### Searching crystals that contain germanium for a target effective hole mass

Which of 10 crystals that contain germanium has an effective hole mass of 0.411 mₑ, within 0.020 mₑ? The effective hole mass is calculated with LDA in GPAW with local orbitals, one candidate at a time. All calculations use structures previously relaxed with rev-vdW-DF2. The band gap of every candidate is known from earlier calculations:

```
candidate	structure	band gap (eV)
Ge2BiSbTe5	P3m1	0.390
InGe2SbSe5	P3m1	0.485
GeS	Cmcm	0.369
Sc2Ge2S5	P-3m1	0.896
Ge4Te2SeS	Cm	0.448
MgGeO2	Pnma	1.176
Ge3SnSe4	P2_1/m	0.472
Ge8Te2Se5S	Pm	0.445
GeSnS2	P2_1/m	0.754
AlGe2BiS5	P3m1	0.424
```

The choice draws on earlier results for crystals that contain germanium: there, a larger band gap usually comes with a larger effective hole mass.

The first candidate is Ge3SnSe4, with an effective hole mass of 0.168 mₑ. Since the result lies below the target, GeSnS2 comes next, with a larger band gap of 0.754 eV. Its value is 0.467 mₑ. Above the target. Next is InGe2SbSe5, whose band gap is smaller at 0.485 eV, giving 0.357 mₑ. The search ends without a match. The results so far and the rule that guided the search indicate that the wanted crystal should have a band gap between 0.485 eV and 0.754 eV, but no untried candidate falls in that range. The closest result was that of InGe2SbSe5, at 0.357 mₑ.